For ZnS (zinc blende), we seek the pressure at which the longitudinal speed of sound comes to 5.62 km/s within 0.03 km/s, using PET-OMAD-S calculations in UPET. Calculations are available only at 0, 2.5, 5, 7.5 and 10 GPa, so the answer must be chosen from these settings.

In the first run, at 0 GPa, the value obtained is 5.34 km/s. The value from the first run, made at a limiting setting, falls below the target. The search therefore continues on the only side left, where 2.5 GPa gives 5.49 km/s. A straight line through the two latest results gives about 4.7 GPa for the target. The nearest available setting, 5 GPa, yields 5.62 km/s. The result is within the tolerance, which ends the search after three runs.

For reference, the runs described above are listed below in the order of execution.

| pressure (GPa) | longitudinal speed of sound (km/s) |
|---|---|
| 0 | 5.34 |
| 2.5 | 5.49 |
| 5 | 5.62 |